Screening crystals that contain selenium for a desired longitudinal speed of sound

The aim is to identify which of 11 crystals that contain selenium has a longitudinal speed of sound of 4.66 km/s, to within 0.05 km/s. The longitudinal speed of sound is calculated with PET-OMAD-S+D3(BJ) in UPET 0.3.1, one candidate at a time. The table below gives the mean atomic mass of the candidates, known before the search begins.

| candidate | structure | mean atomic mass (u) |
|---|---|---|
| Mg4Te3Se | Pmm2 | 69.87 |
| LiGaSeS | P2/c | 46.92 |
| Zn5CdTe3Se3 | P3m1 | 88.25 |
| ZnHgSe2 | P3m1 | 105.98 |
| NaInCd2Se4 | I-42m | 84.81 |
| SrSe | rock salt | 83.30 |
| Zn5Te2Se2S | R3m | 77.21 |
| Zn6TeSe3S2 | C2 | 68.41 |
| Zn2Cd4Se3S3 | P3m1 | 76.12 |
| Zr3HfSi4Se4 | I4mm | 73.37 |
| MgZn2CdSe4 | Pm | 72.92 |

The choice of candidates draws on earlier results for crystals that contain selenium, which indicate that a higher mean atomic mass mostly goes together with a lower longitudinal speed of sound.

The calculation for NaInCd2Se4, taken first, gives 3.34 km/s.

To raise the result, a candidate with a lower mean atomic mass is selected, namely Zn6TeSe3S2 (68.41 u). It yields 4.49 km/s.

This value is too low, so a crystal with a lower mean atomic mass is considered next: LiGaSeS, whose mean atomic mass is 46.92 u. It gives 4.65 km/s.

As this value is within the tolerance of the target, the search is concluded, and this crystal is the one sought.